Target: a volume per atom of 12.970 Å³ for InAlN2 (P3m1), within 0.040 Å³. The setting varied is share of In replaced by Sc, and each run uses MACE-MPA-0 in MACE. The available settings are limited to 0, 33.3, 66.7 and 100 %.

Starting at 66.7 % gives 12.726 Å³. The value is too low. With only one run the direction is unknown, so a second run follows at 100 %, giving 12.495 Å³. A linear estimate from the last two runs puts the target near 32 %. The closest setting available, 33.3 %, gives 12.967 Å³. The result is close enough to the target, and no further runs are needed.